Which share of Cl replaced by I brings the volume per atom of InTlBrCl (P4mm) to 32.65 Å³, within 0.20 Å³? Calculations with MACE-MPA-0, carried out in MACE, settle this. Calculations can be run only at the settings 0, 25, 50, 75 and 100 %.

A first calculation at 50 % gives 36.12 Å³. With the value above the target, a probe at 0 % follows. It returns 32.68 Å³. This lies within the tolerance. The search ends here.